A crystal with a chosen density among crystals that contain manganese

Among 10 crystals that contain manganese, which one has a density of 6.39 g/cm³ to within 0.30 g/cm³? I find out by calculating candidates one by one with PBE, in Quantum ESPRESSO. For every candidate I already have the mean atomic mass, as the following table shows.

```
candidate	mean atomic mass (u)
MnFeSb2O6 (R3)	45.03
LiMnPO4 (R-3)	22.41
TiMnO4 (Cmmm)	27.80
Mn2Hg2N (Cmmm)	105.01
MnCoGe (P6_3/mmc)	62.17
MnFe2Ni7Pt2 (Pmmm)	80.64
NbMnO4 (I-4m2)	35.31
Mn3Fe5Pt2 (R-3m)	83.42
MnFe2Co2Ni (P4/mmm)	57.20
Mn2Ni6Pd3Pt (Pmm2)	81.36
```

For crystals that contain manganese, earlier results show that a higher density mostly comes with a higher mean atomic mass. This guides my choice among the candidates.

Mn3Fe5Pt2 comes first and gives 10.85 g/cm³. To bring the value down I take MnFeSb2O6, whose mean atomic mass of 45.03 u is lower. It yields 5.71 g/cm³. On a straight line through the last two results the target lies at a mean atomic mass of about 50.11 u, so I go to MnFe2Co2Ni, which comes nearest among the rest at 57.20 u. It yields 8.10 g/cm³. After three runs, I have not found a suitable crystal. The results and the search rule place the mean atomic mass of the wanted crystal between 45.03 u and 57.20 u, and no candidate left untried lies in that interval. The nearest value I obtained was 5.71 g/cm³, for MnFeSb2O6.